I wanted to find the pressure at which AlB3P2N2 (R3m) has a minimum direct gap of 1.11 eV, give or take 0.01 eV, and used PBE in CP2K 2026.2 to get there. The only settings I can do runs at are 0, 3, 6 and 9 GPa.

My first run was at 0 GPa, which gives 1.05 eV.

A run at one limit of the range gave a value that is too low. The search can only move inward from there. Next comes 6 GPa, with a result of 1.16 eV.

Linearly, the last two runs point to about 3.3 GPa. I used 3 GPa, the nearest available setting, which comes out at 1.11 eV.

This is close enough to 1.11 eV, so no further runs were needed.